Using PBEsol in VASP, we look for the pressure at which the mean nearest-neighbour distance of WS3 (P6/mmm) equals 2.3079 Å to within 0.0020 Å. We can run the calculation at 0, 2, 4 and 6 GPa, and at no other setting.

At 0 GPa, the first calculation gives 2.3232 Å. The result so far is too high, and pressure usually brings the atoms closer together. On that basis the search continues with 4 GPa, which returns 2.2945 Å. Following a straight line through the last two runs leads to roughly 2.1 GPa. The closest available setting, 2 GPa, yields 2.3081 Å. That is close enough to the target of 2.3079 Å, and the search stops after three runs.